Matching a target effective hole mass within a set of crystals of three elements

11 crystals of three elements are candidates. Goal: effective hole mass 2.829 mₑ within 0.100 mₑ. The effective hole mass of each is computed in turn with PBE in VASP. Before these calculations, all structures had been relaxed with PBEsol. The minimum direct gap of each candidate is known from earlier calculations:

```
candidate          minimum direct gap (eV)
GaAlN2 (R3m)                           2.7
Zr2Pb3O7 (I4/mmm)                      2.1
ZnGa2Se4 (I-4)                         1.5
Sc2GaN3 (I4/mmm)                       0.5
SiGe3O8 (C2)                           3.8
AlInO3 (R3)                            2.8
Ti2SeN2 (Cmc2_1)                       1.0
SiGeO4 (P2_1)                          4.0
CaZn3O4 (R3m)                          1.1
Si4GeSn (Imm2)                         0.3
Pb2OF5 (C2/m)                          1.6
```

Earlier results for crystals of three elements show that those with a larger minimum direct gap mostly have a larger effective hole mass. This guides the choice of candidates.

The search begins with Zr2Pb3O7, which gives 0.537 mₑ.

That is too low. Next comes a crystal with a larger minimum direct gap: SiGeO4, at 4.0 eV. It gives 2.774 mₑ.

This crystal satisfies the search for 2.829 mₑ. Total: two runs.